# Finding the pressure at which BiSCl (Pnma) reaches a target minimum direct gap

We sought the pressure at which the minimum direct gap of BiSCl (Pnma) reaches 1.73 eV, within 0.01 eV, using PBE+D3 calculations in CP2K. Within this study, runs can be made at 0, 1.5, 3 and 6 GPa and at no other setting.

Our initial setting of 0 GPa gives 1.83 eV.

1.5 GPa was tried next, because the first run, made at the end of the range of settings, gave a value that was too high and left candidates on one side only. It gave 1.79 eV.

From a straight line through the two most recent points, the target lies at roughly 3.8 GPa. At 3 GPa, the closest setting available, we obtain 1.76 eV.

Continuing beyond the previous setting to 6 GPa gives 1.73 eV.

With 1.73 eV at 6 GPa, the search ends after four runs.